The aim is to identify, among 10 films that contain indium, one with an ionisation energy of 5.5 eV within 0.1 eV. The candidates are calculated one after the other with PBE+D4 in VASP. The crystal structures had been relaxed beforehand with PBEsol. From earlier calculations, the band gap is known for each of the candidates. The table below gives these values.

```
candidate       crystal structure                     film  band gap (eV)
In2AsN(110)                     –    9 Å, N at the surface          0.164
Ga5In2N7(110)                   –  11 Å, In at the surface          0.233
In2O3(110)                   C2/m                   12.7 Å          0.987
In3Sb2As(010)                Imm2                   13.5 Å          0.364
InN(11-20)               wurtzite                    5.3 Å          0.430
In2PN(110)                      –    8 Å, N at the surface          0.213
GaInAsP(11-20)               P3m1                    6.1 Å          0.796
In2AsP(11-20)                 R3m                    4.2 Å          1.640
In2SbP(110)                     –   8 Å, Sb at the surface          0.505
InAs(110)                       –   9 Å, As at the surface          0.869
```

The selection makes use of the observation, from earlier results for films that contain indium, that a larger band gap is mostly accompanied by a higher ionisation energy.

1. A value of 5.9 eV results for In2O3(110), the first candidate.
2. A crystal with a smaller band gap is needed because the last value is too high. The choice falls on In2SbP(110) (band gap 0.505 eV), which gives 4.2 eV.
3. A straight line through the last two results places the target at a band gap of about 0.874 eV. Of the candidates left, InAs(110) comes nearest, with 0.869 eV, and it gives 4.9 eV.

It is expected, on the evidence of the completed runs and of the search rule, that the wanted crystal has a band gap between 0.869 eV and 0.987 eV. No untried candidate is found in this interval, so the search ends here. Of the crystals computed, In2O3(110) came closest, with 5.9 eV.